Which of these 9 films with (10-10) faces has an ionisation energy of 4.322 eV, within 0.060 eV? We find out by running PBEsol in the unnamed code on one candidate at a time.

Earlier calculations already give the mean nearest-neighbour distance of each candidate, so we list them here.

| candidate | crystal structure | film | mean nearest-neighbour distance (Å) |
|---|---|---|---|
| AlN(10-10) | wurtzite | 10.8 Å | 1.8397 |
| Li7La3Cu2Bi6(10-10) | – | 12 Å, Cu at the surface | 2.7477 |
| GeTe(10-10) | – | 7 Å, Te at the surface | 2.7816 |
| AlGaInAs3(10-10) | P6_3mc | 7.1 Å | 2.4611 |
| Pb2SeS(10-10) | R-3m | 6.1 Å | 2.7422 |
| Zn6As3BrCl2(10-10) | P31m | 18.5 Å | 2.3645 |
| WTeO6(10-10) | R-3 | 5.9 Å | 1.7967 |
| In6SbAs3P2(10-10) | P31m | 19.3 Å | 2.5864 |
| PbSnS2(10-10) | R-3m | 7.1 Å | 2.6629 |

Earlier results for films with (10-10) faces show that those with a larger mean nearest-neighbour distance mostly have a lower ionisation energy. We use that to pick which candidate to try. Our first calculation, for AlGaInAs3(10-10), gives an ionisation energy of 4.927 eV. That lands too high. We choose In6SbAs3P2(10-10), which has a larger mean nearest-neighbour distance of 2.5864 Å, and get 4.879 eV. Since we're above the target, we try Pb2SeS(10-10), with its larger mean nearest-neighbour distance of 2.7422 Å. It gives 4.340 eV. So this is the crystal we are looking for, and we stop after three runs.